The task is to identify which of 14 crystals that contain tungsten reaches a Drude plasma energy of 3.53 eV within 0.20 eV. Calculations with LDA in VASP treat one candidate at a time. Earlier calculations provide the volume per atom for all candidates. These values are collected below.

<table>
<tr><th>candidate</th><th>structure</th><th>volume per atom (Å³)</th></tr>
<tr><td>VW3</td><td>Fm-3m</td><td>14.69</td></tr>
<tr><td>RhW</td><td>P4/mmm</td><td>14.18</td></tr>
<tr><td>WSi2</td><td>I4/mmm</td><td>13.24</td></tr>
<tr><td>WC</td><td>WC type</td><td>10.20</td></tr>
<tr><td>IrW</td><td>P4/mmm</td><td>14.54</td></tr>
<tr><td>TaW2</td><td>I4/mmm</td><td>15.94</td></tr>
<tr><td>TaW</td><td>CsCl type</td><td>16.27</td></tr>
<tr><td>TaW</td><td>Cmmm</td><td>16.25</td></tr>
<tr><td>TiW</td><td>Cmmm</td><td>15.27</td></tr>
<tr><td>VW</td><td>Cmmm</td><td>14.04</td></tr>
<tr><td>NbW</td><td>CsCl type</td><td>16.29</td></tr>
<tr><td>ReW</td><td>CsCl type</td><td>15.03</td></tr>
<tr><td>WMo</td><td>CsCl type</td><td>15.31</td></tr>
<tr><td>W3Mo</td><td>Fm-3m</td><td>15.41</td></tr>
</table>

Earlier results for crystals that contain tungsten show that those with a larger volume per atom mostly have a higher Drude plasma energy. This guides the choice of candidates.

Starting with IrW, the Drude plasma energy is found to be 7.54 eV. Too high a value calls for a smaller volume per atom, so WC (10.20 Å³) follows. It gives 3.44 eV. The target of 3.53 eV is met by WC at 3.44 eV. In total, two runs were needed.